The question: which of 10 films that contain zirconium has a net spin moment per atom of 0.13 μB, within 0.03 μB? We calculate the net spin moment per atom with r2SCAN in the unnamed code, one candidate at a time. Earlier calculations give us the density of states near the Fermi level of every candidate, listed below.

| candidate | crystal structure | film | DOS within 0.2 eV of the Fermi level (states/eV per atom) |
|---|---|---|---|
| Zr2Ti3V10C10(11-20) | – | 7 Å, Zr at the surface | 0.425 |
| GdZrPt6(111) | – | 9 Å, Zr at the surface | 0.833 |
| Zr3VW2C6(11-20) | – | 9 Å, V at the surface | 0.261 |
| Zr2TiVSi4(100) | – | 8 Å, V at the surface | 0.490 |
| Zr3MnCo2B3C3(100) | – | 10 Å, Mn at the surface | 0.422 |
| Zr2VN3(10-10) | – | 8 Å, V at the surface | 0.318 |
| ZrFe6Ge4(0001) | R-3m | 13.1 Å | 0.442 |
| Zr3FeCo2B3C3(100) | – | 10 Å, Fe at the surface | 0.401 |
| ZrTiCu(001) | – | 11 Å, Ti at the surface | 0.897 |
| Zr2MoN3(10-10) | – | 8 Å, Mo at the surface | 0.337 |

Earlier results give a guide for films that contain zirconium: when the density of states near the Fermi level is higher, the net spin moment per atom is mostly larger as well.

We begin with Zr2Ti3V10C10(11-20), which gives 0.18 μB. That is too high, so next we take a crystal with a lower density of states near the Fermi level: Zr3FeCo2B3C3(100), whose density of states near the Fermi level is 0.401 states/eV per atom. It gives 0.14 μB. So this is the crystal we wanted, and the search ends here.